Using UPET with PET-OMAD-S, we calculate the bulk modulus of 9 crystals of space group P4/m, one at a time, looking for a value of 162.21 GPa within 6.00 GPa. From previous calculations we already know the formation energy of each candidate. These values are collected in the following table.

```
candidate  formation energy (eV/atom)
Y4GaPd4Bi                      -0.890
Cs2SnPbI6                      -1.116
Cs2GeSnI6                      -1.030
SrScB4C4                       -0.312
SrHfB4C4                       -0.239
SrZrB4C4                       -0.285
Y4Pd4SiBi                      -0.871
SrTiB4C4                       -0.144
Y4InPd4Bi                      -0.908
```

For crystals of space group P4/m, previous calculations suggest that the formation energy and the bulk modulus tend to rise together. We choose the next candidate on that basis.

We start with Y4InPd4Bi. Its bulk modulus is calculated to be 85.51 GPa. The result is below the target, so we move to a crystal with a higher formation energy. We choose SrScB4C4 (-0.312 eV/atom), which gives 158.17 GPa. The target of 162.21 GPa is met within the tolerance, so this is the crystal we wanted.